Starting from 11 crystals that contain nitrogen, candidates were calculated one by one with PET-MAD-S 1.6 in UPET 0.3.1 to find one with a Debye temperature of 609.00 K, within 10.00 K. Before the search, the volume per atom of each candidate was already known from earlier calculations:

\begin{tabular}{lr}
\hline
candidate & volume per atom (Å³) \\
\hline
Zr2SiN4 (I-42d) & 12.58 \\
Zr3CN2 (I4/mmm) & 12.47 \\
Nb4CN3 (Pmm2) & 10.86 \\
ZrWMoN3 (Cmc2\_1) & 10.82 \\
Sc3AlIn2N6 (P3m1) & 14.10 \\
WMoN2 (P6\_3/mmc) & 10.08 \\
In3AsPN (Imm2) & 22.64 \\
HfTiVN3 (P-3m1) & 9.96 \\
Ta2Mo2CN (P2/m) & 12.90 \\
Hf2NbVN4 (P-1) & 10.85 \\
Al2In4As5N (Cm) & 23.86 \\
\hline
\end{tabular}

For crystals that contain nitrogen, earlier results indicated that the Debye temperature is mostly lower where the volume per atom is larger. This was used to pick candidates.

1. The search began with ZrWMoN3, whose Debye temperature came out as 563.04 K.
2. The result was below the target, and the next candidate was chosen with a smaller volume per atom. This was HfTiVN3 (9.96 Å³), which gave 614.38 K.

This crystal met the target of 609.00 K and was therefore the one sought.